# Selection of a crystal from crystals that contain indium by its longitudinal speed of sound

The question is which of 12 crystals that contain indium has a longitudinal speed of sound of 5.337 km/s, within 0.200 km/s. The longitudinal speed of sound is calculated for one candidate at a time with SevenNet-0 in SevenNet. The mean atomic mass is already known for every candidate and is listed below.

```
candidate          mean atomic mass (u)
In3SbAsP (Imm2)                      95
InTlS2 (P6_3/mmc)                    96
Nb2GaInO8 (P2)                       42
Sc3InO6 (Pm)                         35
YAl4Ga2InO12 (R3)                    32
ZnInNiAs (P3m1)                      78
ScAlGaInS6 (R3)                      45
GaInAsN (P3m1)                       68
InFeCo2 (Heusler)                    72
In8Ag3Au (Pm-3m)                    120
Sc6InBiN8 (C2/m)                     44
Mg6InSn (P4/mmm)                     47
```

Earlier results for crystals that contain indium indicate that those with a higher mean atomic mass mostly have a lower longitudinal speed of sound, and the choice was guided by this. InTlS2 was calculated first and gives 3.161 km/s. The value is too low. A candidate with a lower mean atomic mass, InFeCo2 at 72 u, was calculated next and yields 5.314 km/s. With the target of 5.337 km/s matched within tolerance, the search ends at this crystal after two runs.